Finding the pressure at which Zr3Hf2O10 (R-3m) reaches the wanted density

The question here is at which pressure the density of Zr3Hf2O10 (R-3m) reaches 7.96 g/cm³, within 0.01 g/cm³. I answered it with SevenNet-0 calculations in SevenNet. Keep in mind that we can run it at 0, 2, 4, 6 and 8 GPa, and at no other setting.

At 0 GPa, the first calculation gave 7.83 g/cm³. Up to now the value is too low. It is known that pressure raises the density. Following that, the search moves on to 2 GPa, where the result is 7.90 g/cm³. Drawing a straight line through the last two results puts the target at roughly 3.7 GPa. The closest setting I could use was 4 GPa, and it gave 7.96 g/cm³. This result is close enough to 7.96 g/cm³, so no further runs are needed. The search took three runs in total.